**Which of the crystals that contain cobalt reaches the wanted band gap on the k-point mesh**

Out of 14 crystals that contain cobalt, one with a band gap on the k-point mesh of 3.61 eV is sought, within 0.10 eV. Each candidate is calculated in turn with PBE+U in VASP 6.6.1. A gap below 0.1 eV counts as zero. The table below gives the formation energy of every candidate, taken from earlier calculations.

| candidate | structure | formation energy (eV/atom) |
|---|---|---|
| Ga2Co2Bi2O9 | Pbam | -1.73 |
| Mg6MnCoO8 | P4/mmm | -2.70 |
| Cd2CoBiO6 | Cmc2_1 | -1.31 |
| K2AlCoF7 | Imma | -3.22 |
| La2VCoO6 | P2_1/c | -3.03 |
| EuCoSn3 | Cmmm | -0.32 |
| EuCo9Si4 | I4/mcm | -0.41 |
| Mg4Co6O13 | Fmm2 | -1.78 |
| BaMn4Co3O12 | Im-3 | -1.79 |
| K3Na3CoO4 | P6_3mc | -1.37 |
| LiCoSnO4 | Imma | -1.89 |
| Fe2Co3O5 | C2/m | -1.28 |
| Cs5FeCo2O6 | I-42d | -1.48 |
| Co4Pb2O9F2 | C2/m | -1.30 |

Previous results for crystals that contain cobalt suggest a link: a higher formation energy mostly comes with a smaller band gap on the k-point mesh. The choice of candidates follows this.

The search starts with Mg6MnCoO8, which gives 0.93 eV. Since the value is too low, K2AlCoF7 is chosen next for its lower formation energy, -3.22 eV/atom. It gives 3.61 eV. The result meets the target value 3.61 eV. This crystal is the one sought, found after two runs.